Target: volume per atom of Al2AsP (R3m) equal to 22.6 Å³ (tolerance 0.1 Å³). Varied: biaxial strain in the (0001) plane. Method: PET-OMat-S, UPET. Calculations are available only at -2.4, -1.2, 0, +1.2 and +2.4 %.

Starting value: 22.2 Å³ at 0 %. Value so far: too low. Physically, stretching a crystal usually gives it more volume. The search therefore moves to +1.2 %, with the result 22.6 Å³. The result matches 22.6 Å³ within the tolerance. The search ends after two runs.